**Finding the biaxial strain in the (11-20) plane that sets the in-plane stress of MgCdTeS (R3m)**

We ask at which biaxial strain in the (11-20) plane the in-plane stress of MgCdTeS (R3m) reaches -0.4 GPa, within 0.1 GPa. PBE calculations in VASP 6.6.1 answer this. Calculations are available only at -1, -0.5, +0.5 and +1 %.

At +1 %, the result is 0.7 GPa.

The current result is too high. It is known that more stretching needs more tensile stress. The search therefore moves to -0.5 %, which gives -0.4 GPa.

This is within the tolerance of the target, so the search stops.